To determine which of 12 elemental crystals has an elastic constant C12 of 86.7 GPa (tolerance 8.0 GPa), successive MEAM calculations were performed in LAMMPS, one candidate at a time.

The table below gives the volume per atom of every candidate as known from previous calculations.

\begin{tabular}{lr}
\hline
candidate & volume per atom (Å³) \\
\hline
Mg (bcc) & 22.8 \\
Co (bcc) & 11.1 \\
Zr (P6/mmm) & 23.4 \\
Ir (fcc) & 14.2 \\
C (diamond) & 5.6 \\
Pd (fcc) & 14.7 \\
Cr (bcc) & 12.0 \\
Pd (P6\_3/mmc) & 14.7 \\
Co (fcc) & 11.1 \\
Ti (hcp) & 17.6 \\
Al (hcp) & 16.7 \\
Pt (fcc) & 15.0 \\
\hline
\end{tabular}

Among elemental crystals, earlier results show that a larger volume per atom generally goes with a lower elastic constant C12. This trend guided the choice of candidates.

1. For the first candidate, Co (bcc), the calculation gave 174.9 GPa.
2. The result lies above the target. The next candidate, Pt, has a larger volume per atom (15.0 Å³) and gave 254.6 GPa.
3. Pt did not follow the expected trend and moved the result away from the target. Since the volume per atom evidently does not account for everything, further candidates were calculated. Since the value was too high, Zr was calculated next, its volume per atom of 23.4 Å³ being larger. The result was 81.9 GPa.

The calculation for Zr gave 81.9 GPa, which satisfies the target of 86.7 GPa. In total, three runs were required.